## Finding the share of Si replaced by Pb at which Si3N4 (P6_3/m) reached a chosen lattice parameter c

We searched for the share of Si replaced by Pb at which Si3N4 (P6_3/m) had a lattice parameter c of 2.99 Å, allowing a deviation of 0.01 Å. All runs used HSE06 in the unnamed code. We restricted ourselves to 0, 4.17, 8.33 and 16.67 %, because no calculations could be carried out at any other setting.

The first run, at 4.17 %, gave 2.93 Å.

The result was too low. With only one point we could not know which way to go, so a second run at 16.67 % followed. It gave 2.99 Å. Since this was close enough to the target of 2.99 Å, no further runs were needed.